To find which of 11 crystals that contain gallium reaches a minimum direct gap of 1.12 eV within 0.06 eV, we ran PBE+D3(BJ) calculations in CP2K, one candidate at a time. From earlier calculations we had the following values of mean nearest-neighbour distance for the candidates.

```
candidate	structure	mean nearest-neighbour distance (Å)
GaAlAs2	Pm	2.4588
GaCu2BSe4	I-4	2.2122
GaInN2	P3m1	2.0110
GaP	zinc blende	2.3627
GaN	zinc blende	1.9645
AlGa2P3	I-4m2	2.3619
Ga3As2P	P3m1	2.4147
GaAlSb2	P3m1	2.6639
Ga2AsP	R3m	2.3899
AlGaInAs3	Cm	2.4872
AlGaCu2O4	P-3m1	1.8981
```

We used a trend from earlier results for crystals that contain gallium: those with a larger mean nearest-neighbour distance mostly have a smaller minimum direct gap.

First calculated was GaInN2, with a minimum direct gap of 0.23 eV. Since the result was too low, we chose AlGaCu2O4, with a smaller mean nearest-neighbour distance (1.8981 Å). Its result was 2.02 eV. The last two results, on a straight line, pointed to a mean nearest-neighbour distance of about 1.9549 Å. Among those left, GaN (1.9645 Å) was nearest. Its result was 1.57 eV. No crystal was found. The rule used for the search, together with the results up to that point, placed the required mean nearest-neighbour distance between 1.9645 Å and 2.0110 Å. None of the remaining candidates had a value there. Of the crystals computed, GaN came closest, with 1.57 eV.